Question: which pressure brings the shortest interatomic distance of Ta4GaSe8 (F-43m) to 2.381 Å, within 0.005 Å? We use PBEsol calculations in the unnamed code to find out. You can run the calculation at -2, -1, 0, 0.3, 0.7, 3, 5 and 7.5 GPa, but at no other setting.

The search starts at -2 GPa, with a result of 2.458 Å.
So far the result is too high. We use a known fact here: pressure usually brings the atoms closer together. This points to -1 GPa, which gives 2.445 Å.
We draw a straight line through the last two results. It meets the target at about 3.92 GPa. We run at 3 GPa, the closest setting we have, and get 2.402 Å.
A linear estimate from the last two runs gives about 4.95 GPa. The nearest setting available is 5 GPa. There we get 2.384 Å.
This is within the tolerance, so the search ends.

Here are all the runs, listed in the order in which they were done.

| pressure (GPa) | shortest distance (Å) |
|---|---|
| -2 | 2.458 |
| -1 | 2.445 |
| 3 | 2.402 |
| 5 | 2.384 |